Which of 10 crystals of space group Cmcm has a density of 4.91 g/cm³, within 0.30 g/cm³? The density is calculated for one candidate at a time with LDA in Quantum ESPRESSO. The following table lists the known mean atomic mass of every candidate.

<table>
<tr><th>candidate</th><th>mean atomic mass (u)</th></tr>
<tr><td>VInO4</td><td>38.29</td></tr>
<tr><td>TiTa2</td><td>136.59</td></tr>
<tr><td>YSi</td><td>58.50</td></tr>
<tr><td>WSiGe</td><td>94.85</td></tr>
<tr><td>HfSi</td><td>103.29</td></tr>
<tr><td>BaFe2Se3</td><td>80.99</td></tr>
<tr><td>TiAl2</td><td>33.94</td></tr>
<tr><td>BaFe2S3</td><td>57.53</td></tr>
<tr><td>BaFe2Te3</td><td>105.30</td></tr>
<tr><td>LaSi6</td><td>43.92</td></tr>
</table>

Earlier results for crystals of space group Cmcm show that those with a higher mean atomic mass mostly also have a higher density. This guides the choice of candidates. A first calculation, for HfSi, yields a density of 10.53 g/cm³. For VInO4, chosen for its lower mean atomic mass of 38.29 u after a result that was too high, the calculation gives 4.87 g/cm³. Since the result falls within the tolerance of the target, this crystal is the answer and the search ends.